Matching a wanted gap between filled and empty levels within a set of selenium-doped crystals that contain nitrogen

Which of 8 selenium-doped crystals that contain nitrogen has a gap between filled and empty levels of 1.576 eV, within 0.060 eV? The gap between filled and empty levels is calculated for one candidate at a time, with r2SCAN+rVV10 in the unnamed code. Earlier calculations report the change in volume per atom for all candidates. The values are collected in the following table.

```
candidate	crystal structure	defect	change in volume (%)
CuPN2	I-42d	Se-doped, cell of 40 atoms	4.9
Ge3N4	P6_3/m	Se-doped, cell of 42 atoms	0.6
Sc2AlN3	P4/mmm	Se-doped, cell of 48 atoms	5.3
ZnCN2	I-42d	Se-doped, cell of 32 atoms	5.1
ZnGaNO	Pca2_1	Se-doped, cell of 32 atoms	5.6
SiN2	Pa-3	Se-doped, cell of 48 atoms	2.6
GaN	zinc blende	Se-doped, cell of 32 atoms	2.4
Y2C3N6	C2/m	Se-doped, cell of 33 atoms	5.0
```

Earlier results for selenium-doped crystals that contain nitrogen show a trend. Those with a larger change in volume per atom mostly have a smaller gap between filled and empty levels. We use this to guide the choice. We start with Se-doped Y2C3N6, which gives 1.060 eV. Since the value is too low, we move to a smaller change in volume per atom. The candidate is Se-doped CuPN2 (4.9 %), which gives 0.278 eV. The result for Se-doped CuPN2 moved away from the target, against the rule of thumb. So the change in volume per atom is not all that counts. The search goes on. Since the value is too low, we move to a smaller change in volume per atom. The candidate is Se-doped GaN (2.4 %), which gives 0.846 eV. This is too low, so the next candidate has a smaller change in volume per atom: Se-doped Ge3N4, with 0.6 %. It gives 1.618 eV. The result is close enough to the target of 1.576 eV. This crystal is the answer, found after four runs.